The aim is to find the strain along [001] under uniaxial stress at which GaSb (zinc blende) has a minimum direct gap of 1.338 eV, within 0.010 eV. Method: PBE0 in VASP 6.6.1. The structures used here are PBEsol relaxations. Calculations can be done at 0, +1, +2 and +3 % and at no other setting.

First run: +1 %, result 1.471 eV. That is too high, and one run does not show which way to go. A second run at 0 % gives 1.535 eV. A straight line through the last two runs reaches the target at about +3.1 %. The nearest available setting is +3 %, which gives 1.335 eV. Close enough to the target. Search finished after three runs.